The task is to find which of 11 crystals of three elements has an elastic constant C11 of 102.84 GPa, within 20.00 GPa. We shall calculate the elastic constant C11 with LDA in GPAW, taking one candidate after another.

Earlier calculations provide the following values of the mean nearest-neighbour distance for the candidates.

```
candidate         structure  mean nearest-neighbour distance (Å)
Li2InAg               F-43m                               2.7638
HfPtSi         half-Heusler                               2.5988
NbRhIr2              P4/mmm                               2.7160
MgZnSe2                P3m1                               2.4410
RbCaCl3    cubic perovskite                               2.8255
YAg2Sn              Heusler                               2.9559
TiSiSe               P4/nmm                               2.5521
LuHgSn         half-Heusler                               2.8993
AlGa2As3               P3m1                               2.4363
YGaPb          half-Heusler                               2.9158
SnSiO4               I4_1md                               1.8038
```

We can use earlier results for crystals of three elements here: those with a larger mean nearest-neighbour distance mostly have a lower elastic constant C11, so this guides the choice. We begin with NbRhIr2, which gives an elastic constant C11 of 556.47 GPa. Too high. Following the rule of thumb, we move to a larger mean nearest-neighbour distance and try YAg2Sn (2.9559 Å), which gives 104.45 GPa. That is close enough to the target of 102.84 GPa, so the search ends with this crystal.